# Which of the crystals of three elements has the required elastic constant C12?

Worked exercise: from a list of 11 crystals of three elements, identify one with an elastic constant C12 of 97.14 GPa, give or take 6.00 GPa. The calculations use PBE in VASP and are done one by one. The table below gives the volume per atom of each candidate, taken from earlier calculations.

```
candidate         structure  volume per atom (Å³)
Cd3Te2S               I-4m2                  32.6
GaW4S8                F-43m                  18.1
HgReO3     cubic perovskite                  12.4
TiWN                   P3m1                  12.3
YHF2                 P4/mmm                  20.3
NiCuSn               I4/mmm                  15.2
Hf2Si3C5                R3m                  12.7
CaPbF4               P4/mmm                  15.9
MgCd2Se3             P6_3mc                  28.9
ScAlO3                  R32                  10.3
Cs3HBr2               P-6m2                  45.3
```

Earlier results for crystals of three elements show that those with a larger volume per atom mostly have a lower elastic constant C12. We use this to guide the choice.

Take MgCd2Se3 first. Its calculated elastic constant C12 is 37.49 GPa. To bring the value up, we move to CaPbF4, whose volume per atom of 15.9 Å³ is smaller. Its result is 57.36 GPa. That is too low, so we turn to a crystal with a smaller volume per atom: TiWN, whose volume per atom is 12.3 Å³. It gives 121.51 GPa. The straight line through the last pair of results reaches the target at a volume per atom of about 13.7 Å³. We therefore take Hf2Si3C5, whose volume per atom is 12.7 Å³, and find 97.37 GPa. So this is the crystal we were seeking, and no further candidates need be examined.